Which biaxial strain in the (001) plane brings the maximum zone-centre phonon frequency without LO shift of WMo (CsCl type) to 168 cm⁻¹? We accept anything within 1 cm⁻¹. To find out, we run optB88-vdW in CP2K. Nothing between the listed points is computed. The available settings are -1, 0, +1 and +2 %.

At 0 %, the first run gives 172 cm⁻¹. That is too high. One run does not tell us which way to go, so we try +1 %. It gives 168 cm⁻¹. That result falls inside the tolerance. The search ends here, with two runs in total.